Among 10 sheets that contain selenium, one is to be found whose effective electron mass equals 0.310 mₑ within a tolerance of 0.020 mₑ. The candidates are calculated one after another, with r2SCAN in VASP. Prior to these calculations, each crystal structure was relaxed with PBE+D3(BJ). Earlier calculations provide the minimum direct gap for every candidate, as given in the following table.

```
candidate             form  minimum direct gap (eV)
MgIn2Se4      single layer                    1.279
Mo2SeS3       single layer                    1.815
As2Se3            3 layers                    1.388
Bi2Sb4Te6Se3      2 layers                    0.640
BiSb3Te2Se4       2 layers                    0.698
ZrSe2             4 layers                    1.328
SnSeS             4 layers                    1.129
HfSeS             3 layers                    1.840
Zr2Hf2Se3S5   single layer                    1.012
WMoSe4            3 layers                    1.356
```

Earlier results for sheets that contain selenium show that those with a larger minimum direct gap mostly have a larger effective electron mass. This is used to guide the choice of the next candidate.

Bi2Sb4Te6Se3 is calculated first. The result is 0.103 mₑ. The value lies below the target. A candidate with a larger minimum direct gap is therefore needed, and Zr2Hf2Se3S5, with 1.012 eV, is calculated, giving 0.395 mₑ. This is too high, so a crystal with a smaller minimum direct gap is taken next: BiSb3Te2Se4, whose minimum direct gap is 0.698 eV. It gives 0.112 mₑ. On the basis of the results obtained and the rule used to guide the search, the required crystal is expected to have a minimum direct gap between 0.698 eV and 1.012 eV. None of the candidates not yet calculated falls within this interval. The closest value found is that of Zr2Hf2Se3S5, 0.395 mₑ, and the search is therefore ended after three runs.